Which of 11 crystals that contain zinc has a band gap of 1.547 eV, within 0.100 eV? To answer this, we run PBEsol calculations in Quantum ESPRESSO, one candidate at a time.

Earlier calculations supply the mean nearest-neighbour distance for all candidates, and I list them here.

\begin{tabular}{lr}
\hline
candidate & mean nearest-neighbour distance (Å) \\
\hline
MnZn3 (Cu3Au type) & 2.6357 \\
ZnCdCl4 (I-4) & 2.2991 \\
Mg2ZnS3 (P-3m1) & 2.5510 \\
CaZn3Cu2 (Cmmm) & 2.5930 \\
ZnAu (CsCl type) & 2.7054 \\
LaZnTl (P6\_3/mmc) & 2.9401 \\
ZnMoN2 (P6\_3/mmc) & 2.1193 \\
ZnSiS3 (Cc) & 2.1375 \\
Zn3Au (Cu3Au type) & 2.7373 \\
MgZn6O7 (R3m) & 1.9694 \\
MgZn4O5 (I-4m2) & 1.9700 \\
\hline
\end{tabular}

For crystals that contain zinc, earlier results link a larger mean nearest-neighbour distance to a smaller band gap in most cases, and this guides the choice.

1. The first candidate is Zn3Au, and its band gap is 0.000 eV.
2. The value falls short of the target. We therefore try ZnCdCl4, which has a smaller mean nearest-neighbour distance of 2.2991 Å, and obtain 3.483 eV.
3. From a linear estimate based on the last two results, we expect the target near a mean nearest-neighbour distance of 2.5427 Å. The nearest remaining candidate is Mg2ZnS3, at 2.5510 Å, which yields 1.533 eV.

This matches 1.547 eV within the tolerance, so the search ends here after three runs.